**Adjustment of the density of Ga2In2As3P (Fmm2) by biaxial strain in the (010) plane**

The question addressed here is what biaxial strain in the (010) plane gives Ga2In2As3P (Fmm2) a density of 5.382 g/cm³, within 0.010 g/cm³. It is answered by a sequence of PET-OMAD-S calculations in UPET. Calculations are available only at the following settings: -3, -2, -1 and 0 %.

The initial setting is 0 %, and the corresponding result is 5.254 g/cm³. So far the result is too low. It is known that stretching a crystal usually lowers its density. The search therefore moves to -2 %, which yields 5.389 g/cm³. This is close enough to the target of 5.382 g/cm³ to satisfy the tolerance. The search therefore ends, having required two runs. If the runs are interpolated, a value of precisely 5.382 g/cm³ corresponds to a setting of approximately -1.90 %.